**A search among crystals of space group P-3 for a prescribed formation energy**

Using Quantum ESPRESSO at the PBEsol level, we calculate the formation energy of 8 crystals of space group P-3 one at a time until a value of -0.6760 eV/atom, within 0.1000 eV/atom, is found.

The candidates are listed below together with their mean nearest-neighbour distance, as obtained in earlier calculations.

| candidate | mean nearest-neighbour distance (Å) |
|---|---|
| Y6Fe3Cu | 2.7342 |
| Na2SnAs2S6 | 2.4365 |
| Ta4CN | 2.1532 |
| BaIn2Si2O8 | 1.7665 |
| BaSc2Si2O8 | 1.7636 |
| BaGa2Si2O8 | 1.7349 |
| BaAl2Si2O8 | 1.7258 |
| Tl2SnAs2S6 | 2.4542 |

Earlier results for crystals of space group P-3 indicate that those with a larger mean nearest-neighbour distance mostly also have a higher formation energy, and this trend guides the choice of candidates.

The initial calculation, for BaGa2Si2O8, returns a formation energy of -2.6096 eV/atom.

With the value too low, a larger mean nearest-neighbour distance is sought, and Tl2SnAs2S6 (2.4542 Å) is selected. It returns -0.3146 eV/atom.

A straight line through the last two results places the target at a mean nearest-neighbour distance of about 2.3409 Å. Of the remaining candidates, Na2SnAs2S6 (2.4365 Å) comes closest and gives -0.5650 eV/atom.

The result is above the target, so Ta4CN, with a smaller mean nearest-neighbour distance of 2.1532 Å, is calculated next and gives -0.8677 eV/atom.

On the basis of the results obtained and the rule guiding the search, the sought crystal is expected to have a mean nearest-neighbour distance between 2.1532 Å and 2.4365 Å. None of the remaining untested candidates falls within this interval, and the search therefore ends without a match after four runs. The closest result was obtained for Na2SnAs2S6, at -0.5650 eV/atom.